**Exercise: setting the band gap of WMoSe2S2 (P3m1) by changing the strain along [11-20] under uniaxial stress**

In this exercise, we look for the strain along [11-20] under uniaxial stress at which WMoSe2S2 (P3m1) has a band gap of 1.475 eV, to within 0.020 eV. The calculations use r2SCAN0 in VASP. All calculations start from structures relaxed beforehand with PBE+D3(BJ). In this exercise, calculations are limited to -2, -1, 0, +1 and +2 %.

At +2 %, the first calculation gives 1.212 eV. With +1 %, the next run gives 1.290 eV. This is the only direction left, because the first run used the last setting at one end of the range and its value was too low. A linear estimate based on the last two runs points to about -1.4 %. We take the nearest available setting, -1 %, which gives 1.473 eV. We are within the tolerance now, so the search stops here after three runs.